Here is the question. At which strain along [100] under uniaxial stress does the mean nearest-neighbour distance of NbAs (I4_1md) reach 2.6096 Å, within 0.0005 Å? We answer it with PBEsol calculations in VASP 6.6.1. There are runs at -1.5, 0, +1.5 and +3 %. Those are the only settings we can use.

The first run is at 0 %. It gives 2.6031 Å. The value came out too low. What we know is that stretching a crystal usually moves its atoms apart. So +1.5 % is the sensible next step. It gives 2.6059 Å. Use the last two points for a linear estimate. That gives about +3.5 %. The available setting nearest to it is +3 %, with 2.6094 Å. That result falls inside the tolerance. The search ends here, with three runs in total.